Using CP2K with PBE, we search for the strain along [100] under uniaxial stress at which the volume per atom of PtSi2SnC2 (Imm2) equals 14.33 Å³ within 0.01 Å³. Calculations are possible at -1, 0, +1 and +2 %, but not at any setting in between.

The first calculation is made at +1 % and gives 14.53 Å³.
The value so far is too high. Since stretching a crystal usually gives it more volume, the next setting should be 0 %, which gives 14.43 Å³.
From a straight line through the two most recent points, the target lies near −1.0 %. At −1 %, the nearest available setting, the result is 14.33 Å³.
This is within the tolerance, so the search stops here.